Using PBEsol in VASP 6.6.1, we go through 10 crystals that contain carbon one at a time, looking for an effective electron mass of 0.406 mₑ within 0.010 mₑ.

We start from known values. Earlier calculations give the following band gaps:

```
candidate           band gap (eV)
ZnCN2 (R-3m)                  2.0
Al4C3 (R-3m)                  1.2
Si3GePb2C6 (P31m)             1.2
Sn2CO6 (C222)                 1.7
Ag2SeC2SN2 (Pm)               1.9
CaPbC2O6 (R-3)                4.0
Al8C4S3O (R3m)                0.3
CuAg2Se2C3SN3 (Cm)            1.8
In2H2C (I-4m2)                0.6
SiC (wurtzite)                2.1
```

Earlier results for crystals that contain carbon show that those with a larger band gap mostly have a larger effective electron mass. We use this to guide the choice.

First up is CuAg2Se2C3SN3, with an effective electron mass of 0.503 mₑ. Since the result is above the target, we pick Al4C3, with a smaller band gap of 1.2 eV. Result: 0.340 mₑ. That is too low, so next we take a crystal with a larger band gap: Sn2CO6, whose band gap is 1.7 eV. It gives 0.414 mₑ. This crystal meets the target, and we stop after three runs.